Here the aim is to adjust the biaxial strain in the (0001) plane until the minimum direct gap of K4HgCS (R3m) comes within 0.005 eV of 0.958 eV. Each run is a calculation with HSE06 in VASP. The geometry of each crystal was fixed in advance by a relaxation with PBEsol. The available settings are limited to -2, -1, 0, +1 and +2 %, and the answer must be sought among these.

The first run, at 0 %, gives 1.014 eV. So far the result is too high. To find out which direction lowers it, we try -2 % and obtain 1.053 eV. Assuming a straight line through the two most recent points, we expect the target at about +2.9 %. The run at +2 %, the nearest available setting, gives 0.958 eV. The result meets the target of 0.958 eV within the tolerance, and no further runs are needed.